This search looks for the biaxial strain in its plane that gives GaIn3Se3S (single layer) a minimum direct gap of 1.705 eV, within 0.010 eV. Each run is a calculation with PBEsol in GPAW. Runs were possible at a fixed set of values, namely -1.5, -0.75, 0, +0.75 and +1.5 %.

The search begins at −0.75 %, which gives 1.823 eV. That is too high. A single run does not show which way to go, so a second run follows at +0.75 %. It gives 1.704 eV. That counts as a match for 1.705 eV. The search stops after two runs.